The target is a mean nearest-neighbour distance of 2.43 Å for AlIn2AsP2 (P3m1), with a tolerance of 0.01 Å. Runs with GFN1-xTB in tblite are made at different values of the pressure until it is met. The accessible settings are limited to 0, 1.5, 3 and 6 GPa.

A first run at 3 GPa gives 2.46 Å. Because pressure usually brings the atoms closer together, the search can respond to a value that is too high in a definite way. It continues with 6 GPa. That run gives 2.43 Å. With this value the target is reached within the tolerance. The search is complete.